## Choosing the thickness of a film with (10-10) faces for a target band gap in CdTe (wurtzite)

Our goal here: a band gap of 1.009 eV for CdTe (wurtzite), within 0.040 eV, by choosing the right thickness of a film with (10-10) faces. All runs are done with LDA in PySCF 2.15.1. Structure relaxation was done beforehand, using PBE. The settings we are able to run are 4, 8.1, 12.1 and 16.2 Å, and no others.

The first run, at 4 Å, gives 1.755 eV. The first run, at the outermost setting, gave a value that is too high. With that, the search can only move in one direction. Next comes 12.1 Å, with a result of 1.142 eV.

The direction was right but the step was too small. Going on to 16.2 Å, we get 0.991 eV. This is within the tolerance of the target, so the search stops here.